Selecting from crystals that contain phosphorus by volume per atom

Problem: which of the 12 crystals that contain phosphorus has a volume per atom of 10.68 Å³, to within 0.60 Å³? The volume per atom is calculated with PBE in CP2K 2026.2, one candidate at a time.

For every candidate the mean atomic mass is known in advance:

```
candidate	mean atomic mass (u)
PbSbPO6 (P312)	51
Al2PN (P3m1)	25
Ga2In2BiP3 (Cm)	84
Al2GaAsP2 (P3m1)	43
Sb2AsP (P-4m2)	87
AuAsP2O7 (C2)	41
LiZnPS4 (I-4)	33
AlInP2 (Pmn2_1)	51
Al2InAsP2 (P3m1)	51
AlB3P2N2 (P3m1)	19
Pb2PF (R-3m)	116
GaIn3SbP3 (Pmm2)	79
```

Earlier results suggest that, for crystals that contain phosphorus, a higher mean atomic mass usually comes with a larger volume per atom, so we choose accordingly.

The calculation for Pb2PF, taken first, gives 23.55 Å³.

Too high. We therefore take PbSbPO6, whose mean atomic mass is lower (51 u), and obtain 13.61 Å³.

The linear estimate for the mean atomic mass is about 32 u. The nearest candidate left is LiZnPS4 (33 u), giving 21.94 Å³.

Contrary to the rule of thumb, LiZnPS4 took the result further from the target. The mean atomic mass alone does not decide the matter, and we go on. Since the value exceeds the target, we choose a lower mean atomic mass: AlB3P2N2 (19 u), which gives 10.27 Å³.

The result agrees with the target of 10.68 Å³ within the tolerance, so this is the crystal sought.